A search over biaxial strain in the (10-10) plane for a target volume per atom in Cd2SiSnO6 (R3)

For Cd2SiSnO6 (R3), we look for the biaxial strain in the (10-10) plane that gives a volume per atom of 11.97 Å³, accepting a deviation of 0.03 Å³. The runs are done with UPET at the PET-OMat-S level. The runs can only be carried out at the following settings: -3.6, -2.4, -1.2 and 0 %.

The starting point is 0 %, with a result of 12.14 Å³. Known from physics: stretching a crystal usually gives it more volume. With the current value too high, the search moves to -1.2 % and obtains 11.96 Å³. That is close enough to the target, and no further run is needed.